To find the biaxial strain in the (100) plane that brings the density of Si3GeO8 (C2/m) to 4.877 g/cm³ (tolerance 0.008 g/cm³), we ran a series of PET-MAD-S 1.6 calculations in UPET. Within this study, runs can be made at -1, 0, +1 and +2 % and at no other setting.

Our initial setting of +1 % gives 4.777 g/cm³. At this stage the result was too low. It is known that stretching a crystal usually lowers its density, so 0 % was chosen next, giving 4.831 g/cm³. Linear estimation from the last two results places the target near −0.9 %, so we ran −1 %, which yields 4.883 g/cm³. This lies within the tolerance, and the search for 4.877 g/cm³ ended after three runs.